### A worked example: strain along [11-20] under uniaxial stress and the transverse strain of WMoS4 (P-6m2)

For WMoS4 (P-6m2), we look for the strain along [11-20] under uniaxial stress that gives a transverse strain of 0.163 % (within 0.030 %). Calculations with PBE+D3(BJ) in GPAW will tell us. The available settings are -2, -1, +1 and +2 %. No values in between can be computed here.

We start at +2 %. The result is -0.358 %. Physics tells us that a crystal that is stretched in one direction usually shrinks across it. The value is too low, so we step to +1 %. The result is -0.177 %. From a straight line through the last two results, we expect the target near -0.9 %. The nearest setting on offer is -1 %. There we get 0.172 %. This is close enough to the target of 0.163 %. We stop here.